### Screening crystals that contain titanium for a target density

Which of these 13 crystals that contain titanium has a density of 8.0 g/cm³, within 0.2 g/cm³? We calculate the density one candidate at a time, using PBEsol in VASP 6.6.1.

The mean atomic mass of each candidate is already known:

| candidate | mean atomic mass (u) |
|---|---|
| TiNbAl2W2C2 (P3m1) | 73 |
| TiW (Cmmm) | 116 |
| Ti2TaWSi4 (Pmm2) | 72 |
| HfTi2GeO8 (I-4m2) | 40 |
| Ba2SrTi3O9 (Amm2) | 43 |
| TiTaV2O8 (P2/m) | 38 |
| Ti2Si3C5 (R3m) | 24 |
| HfTi2VSe8 (P2/m) | 80 |
| ZrHf2Ti3Al2Ni (Pm) | 78 |
| Ti4Co7Ge6 (Im-3m) | 61 |
| TiNb2VO8 (Cm) | 34 |
| Sr2TiCrO6 (Fm-3m) | 37 |
| Ti3SiO8 (C222) | 25 |

Guide for the choice: among crystals that contain titanium, a higher mean atomic mass has mostly come with a higher density in earlier results.

Run 1 is Ti2Si3C5. The density comes out at 3.5 g/cm³. Below target. Next candidate: TiNbAl2W2C2, whose mean atomic mass is higher at 73 u. Result: 9.1 g/cm³. A straight line through the last two results puts the target at a mean atomic mass of about 63 u. Of those left, Ti4Co7Ge6 comes nearest (61 u). It gives 8.0 g/cm³. This is the crystal in question, and the search is done.